The density of NaS (P6_3/mmc) as a function of biaxial strain in the (0001) plane: work so far

We want to find the biaxial strain in the (0001) plane at which the density of NaS (P6_3/mmc) comes to 2.07 g/cm³, to within 0.01 g/cm³, using PBEsol calculations in Quantum ESPRESSO. The available settings are 0, +1, +2 and +3 %, and any answer must come from this list.

Our first calculation was done at +2 %. It gives 2.04 g/cm³.

Our current value was too low. Physics helps here: stretching a crystal usually lowers its density. That fixes the side of the next setting, +1 %, and the run there gave 2.07 g/cm³.

With 2.07 g/cm³ at +1 %, the target is reached, and the search is complete after two runs.